## Searching crystals that contain indium for a given Young's modulus

Using vdW-DF-C09 in SIESTA, we go through 10 crystals that contain indium one at a time, looking for a Young's modulus of 184.10 GPa within 6.00 GPa. We start from known values. Earlier calculations give the following volumes per atom:

```
candidate   structure  volume per atom (Å³)
Ba3Al2In2        Immm                35.321
In2O3           P-3m1                12.533
In2Te5           I4/m                33.598
In2SeS          P-6m2                27.772
InCu2Ag         F-43m                15.180
ScAlIn2O6          R3                11.494
In4CuAg          I422                20.790
InAlN2          P-4m2                12.990
GaInTe5           I-4                32.150
Ga2InSbAs2       P3m1                27.266
```

For crystals that contain indium, earlier results suggest a simple rule: a larger volume per atom mostly means a lower Young's modulus. We follow it here.

The first candidate is Ba3Al2In2, and its Young's modulus comes out as 29.87 GPa. Too low, so we move to a smaller volume per atom and try ScAlIn2O6 (11.494 Å³), which gives 195.66 GPa. Going by a straight line through the last two points, a volume per atom of about 13.155 Å³ should hit the target. The nearest candidate left is InAlN2 (12.990 Å³), giving 181.95 GPa. So this is the crystal we wanted, and the search ends here.